Target: a density of states near the Fermi level of 1.191 states/eV per atom, within 0.020 states/eV per atom, for Pd (fcc). Setting varied: share of Pd replaced by Ru. Method: PBEsol in SIESTA 5.4.2. No setting other than 25, 50, 75 and 100 % can be run.

A first calculation at 25 % returns 1.517 states/eV per atom. The opening run, at an extreme setting, gave too high a value. That leaves settings on a single side. Next is 75 %, with a result of 1.202 states/eV per atom. This is within the tolerance, so the search ends.